**Finding a target ionisation energy among single layers**

Which of 11 single layers has an ionisation energy of 5.58 eV, within 0.10 eV? To find out, the ionisation energy is calculated with PBE in VASP for one candidate at a time.

Earlier calculations provide the band gap of every candidate. These values are collected in the following table.

```json
[
  {"candidate": "Ga2In4Se3S3", "band gap (eV)": 1.5},
  {"candidate": "ScCl3", "band gap (eV)": 3.9},
  {"candidate": "Ge4Te3Se", "band gap (eV)": 0.9},
  {"candidate": "MgCdHg2Br8", "band gap (eV)": 2.1},
  {"candidate": "BiBr3", "band gap (eV)": 3.0},
  {"candidate": "Ge6Te5S", "band gap (eV)": 1.0},
  {"candidate": "ZrHf2TiS8", "band gap (eV)": 0.7},
  {"candidate": "CrFeBr6", "band gap (eV)": 0.5},
  {"candidate": "P2SeS2", "band gap (eV)": 2.2},
  {"candidate": "InBr3", "band gap (eV)": 2.9},
  {"candidate": "MgSnP2S6", "band gap (eV)": 1.9}
]
```

Earlier results for single layers show that those with a larger band gap mostly have a higher ionisation energy. We use this to guide the choice among the candidates.

1. Starting with BiBr3, we obtain an ionisation energy of 7.30 eV.
2. Since the value is too high, we choose Ga2In4Se3S3, which has a smaller band gap of 1.5 eV. The calculation yields 6.04 eV.
3. From a straight line through the two latest results, the target should be near a band gap of 1.0 eV. The nearest candidate left is Ge6Te5S, at 1.0 eV, with a result of 4.33 eV.

Here the search stops with no hit. The rule behind the search, applied to the results gathered so far, calls for a band gap between 1.0 eV and 1.5 eV. No candidate left untried lies between these bounds. The best result obtained is still that of Ga2In4Se3S3, which gave 6.04 eV.